The minimum direct gap of SiGeO4 (Pc) should come to 4.629 eV, within 0.006 eV. I searched for the biaxial strain in the (001) plane that does this, using LDA in Quantum ESPRESSO 7.5. Keep in mind that the settings are limited to -1.5, 0, +1.5 and +3 %.

I started at 0 %. That gave 4.669 eV. The value was too high. With one point I didn't know the direction, so I tried −1.5 %. That gave 4.698 eV.

A linear estimate from the last two runs puts the target near +2.1 %. I used +1.5 %, the closest setting available. The result was 4.628 eV. This lies within the tolerance of the target. The search took three runs.